To find out at which isotropic strain the energy above the undeformed crystal of Ti (hcp) equals 13 meV/atom to within 2 meV/atom, a series of r2SCAN calculations was run in the unnamed code. Only the settings +0.5, +1, +1.5, +2, +2.5 and +3 % were available for the runs.

The first run, at +2 %, gives 22 meV/atom. Physics gives a clear hint here: the energy rises as the crystal is deformed further. With the value too high, the next setting to try was +1 %, and it produced 6 meV/atom. Because the target falls between the values at +1 % and +2 %, I ran the next calculation at +1.5 %, in between, and obtained 12 meV/atom. This meets the target of 13 meV/atom within the tolerance, which brought the search to an end.